### The biaxial strain in the (0001) plane at which NaNbO3 (R-3) attains a given band gap

A search was made for the biaxial strain in the (0001) plane at which the band gap of NaNbO3 (R-3) equals 6.563 eV to within 0.010 eV, using GLLB-SC as implemented in GPAW. Before the calculations, the structures were relaxed with r2SCAN. Only the settings -2, -1, 0, +1 and +2 % can be examined, as the runs are restricted to these values.

At 0 %, the initial run yields 6.754 eV. The value is too high, but the direction of the required change is not yet known. A calculation at +2 % gives 6.568 eV. That result falls within the tolerance, which brought the search to an end.